This search looks for a crystal with a volume per atom of 30.248 Å³, within 0.200 Å³, among 10 crystals that contain tellurium. The volume per atom is calculated with r2SCAN in GPAW 26.7.0, one candidate at a time.

The following table lists the mean atomic mass of the candidates, which is already known.

| candidate | structure | mean atomic mass (u) |
|---|---|---|
| CdTe | wurtzite | 120 |
| CdTe | P3_121 | 120 |
| In2TeSe | P4/mmm | 109 |
| Hg6Te4SeS | C222 | 152 |
| Cu3SbTe4 | Fmm2 | 103 |
| Sn8Pb2Te8SeS | Cmmm | 125 |
| CdCu4HgSn2Te8 | Amm2 | 114 |
| NaAl2AgTe4 | I-4 | 87 |
| InTlTe2 | I4/mcm | 144 |
| GaInTe2 | I222 | 110 |

Earlier results for crystals that contain tellurium show that those with a higher mean atomic mass mostly have a larger volume per atom. This guides the choice of candidates. CdTe (P3_121) is calculated first. It gives 31.193 Å³. The value exceeds the target. A crystal with a lower mean atomic mass is chosen next: CdCu4HgSn2Te8, at 114 u. It gives 30.184 Å³. The sought crystal has been found. No further candidates are checked.